**Finding the right biaxial strain in the (0001) plane for a chosen density in LiNb2AgO6 (R3)**

Calculations with PBE, run in VASP, are used to find the biaxial strain in the (0001) plane that brings the density of LiNb2AgO6 (R3) to 5.15 g/cm³, allowing 0.01 g/cm³ either way. The calculations can only be run at a fixed set of settings, however: 0, +1.2, +2.4 and +3.6 %.

A first calculation at 0 % comes out at 5.17 g/cm³. Because stretching a crystal usually lowers its density, a value that is too high points towards +1.2 %. Running that setting yields 5.11 g/cm³. The target of 5.15 g/cm³ falls in the gap between two neighbouring settings, 0 % and +1.2 %, and neither result is within the tolerance. The search therefore stops with 0 % as the closest, at 5.17 g/cm³. Drawing a straight line between the two results suggests the target would be met at about +0.4 %.